I look for the share of Si replaced by Ge at which the band gap of Si3N4 (P6_3/m) comes to 5.0 eV, within 0.1 eV, using r2SCAN in VASP 6.6.1. The crystal structures had been relaxed with PBEsol before these calculations. Runs were possible only at 0, 16.7, 50, 83.3 and 100 %, so the answer is limited to these settings.

The first run, at 83.3 %, gives 3.1 eV. As the value is too low and one run leaves the direction open, my second run is at 50 %, with 3.9 eV.

A linear estimate gives about 4 %. The nearest setting to that is 0 %, where the result is 5.0 eV. With this, the search is done. The result is within the tolerance, and it took three runs.